### Share of Ti replaced by V required for a given longitudinal speed of sound in TiN (rock salt)

Calculations with PBEsol in GPAW 26.7.0 locate the share of Ti replaced by V that brings the longitudinal speed of sound of TiN (rock salt) to 9.87 km/s, within 0.03 km/s. Values exist only at 0, 25, 50 and 100 %, with no intermediate settings.

Initially, at 25 %, the value is 10.14 km/s.

The result exceeds the target, and a single run fixes no direction, so a trial at 50 % is made, giving 9.86 km/s. The target is reached at 50 %, with 9.86 km/s, after two runs.